### Determination of the biaxial strain in the (100) plane at which Nb2Co7 (C2/m) attains a prescribed maximum atomic spin moment

At which biaxial strain in the (100) plane does the maximum atomic spin moment of Nb2Co7 (C2/m) come to 1.534 μB, within 0.006 μB? Calculations with r2SCAN, carried out in VASP, are used to answer this. Prior to the calculations, each crystal structure had been relaxed with PBEsol. Runs are possible at -1.6, -0.8, 0, +0.8 and +1.6 %, and at no intermediate or other setting.

At 0 %, the first calculation yields 1.567 μB. The value is too high, but the direction in which to move is not yet known. A second run is therefore made at −0.8 %, giving 1.531 μB. This is within the tolerance, and the search ends here. An interpolation between the runs places the exact value of 1.534 μB at about −0.733 %.